Among 10 crystals of space group I4_1/amd, one with a density of 6.2 g/cm³ is sought, within 0.1 g/cm³. The candidates are calculated one by one with vdW-DF-cx in SIESTA 5.4.2.

The mean atomic masses of all candidates are known in advance. They are shown below.

```
candidate,mean atomic mass (u)
ZrO2,41
HfO2,70
TiO2,27
SiO2,20
Sn,119
In,115
CaSi2,32
Ge,73
Cu2GeO4,38
SrSi2,48
```

Candidates are chosen with one trend in mind. In earlier results for crystals of space group I4_1/amd, those with a higher mean atomic mass mostly show a higher density.

For Cu2GeO4, the first candidate, the density is 5.8 g/cm³. This lies below the target. Next is SrSi2, whose mean atomic mass is higher, at 48 u. Its result is 3.5 g/cm³. SrSi2 did not follow the tendency. Its result is further from the target. The mean atomic mass is not the whole story, and the search goes on. Since the value falls short, we look for a higher mean atomic mass. In has 115 u, and its result is 6.9 g/cm³. This lies above the target. Next is Ge, whose mean atomic mass is lower, at 73 u. Its result is 6.2 g/cm³. This crystal meets the target. No further candidates were checked.